The aim is to find which of 8 sheets that contain selenium has an effective hole mass of 0.84 mₑ, within 0.03 mₑ. The effective hole mass is calculated for one candidate at a time with PBE+D3(BJ) in VASP.

The table below lists the band gap of each candidate as obtained in earlier calculations.

```
candidate             form  band gap (eV)
Sn3Se5S           2 layers          0.755
Mo2SeS3       single layer          1.706
Ga2InSe2S         2 layers          1.432
Bi2Sb2Te4SeS  single layer          0.867
WSe2              3 layers          1.096
ZrHf3Se7S         2 layers          0.399
Zr2Se3S           2 layers          0.343
Bi2Se3            2 layers          0.493
```

For sheets that contain selenium, a larger band gap has in earlier results usually been accompanied by a larger effective hole mass. The next candidate was selected accordingly.

1. The search begins with Bi2Se3, which gives 0.42 mₑ.
2. This result is too low, so a crystal with a larger band gap is taken next: Sn3Se5S, with 0.755 eV. It gives 0.37 mₑ.
3. Contrary to the rule of thumb, Sn3Se5S gives a value further from the target. The band gap is therefore not the sole factor, and the search goes on. Since the result is too low, Bi2Sb2Te4SeS is chosen next for its larger band gap of 0.867 eV. Its calculated value is 0.42 mₑ.
4. To raise the result, a candidate with a larger band gap is selected: WSe2 (1.096 eV), giving 0.86 mₑ.

This crystal is therefore the one sought.